The effective hole mass is to be 3.4 mₑ, within 0.1 mₑ, for one of 8 crystals with the spinel structure. Candidates are calculated singly with PBE, using Quantum ESPRESSO 7.5.

We begin with the minimum direct gap of each candidate, known from earlier calculations.

| candidate | minimum direct gap (eV) |
|---|---|
| K2WO4 | 4.932 |
| Rb2WO4 | 4.565 |
| Li2WO4 | 4.758 |
| In2CdS4 | 1.144 |
| MgAl2Se4 | 1.838 |
| Al2CdTe4 | 0.738 |
| MgAl2O4 | 5.121 |
| Sc2ZnO4 | 3.003 |

We are guided by earlier results for crystals with the spinel structure: where the minimum direct gap is larger, the effective hole mass is mostly larger as well.

Starting with In2CdS4, the calculated effective hole mass is 1.0 mₑ. Below target, so the next candidate has a larger minimum direct gap. This is Rb2WO4, at 4.565 eV, giving 3.4 mₑ. This crystal therefore meets the requirement, which ends the search.